This search looks for the pressure at which the lattice parameter a of TaS2 (CdI2 type) equals 3.3452 Å, with a tolerance of 0.0040 Å. The calculations are done with r2SCAN+rVV10 in VASP 6.6.1. Only the settings 0, 2, 4 and 8 GPa can be computed.

At 0 GPa, the starting point, the result is 3.3696 Å. So far the result is too high. It is known that pressure usually shortens the lattice parameters. The search therefore moves to 2 GPa, which gives 3.3470 Å. The search ends here, after two runs. The result is within the tolerance.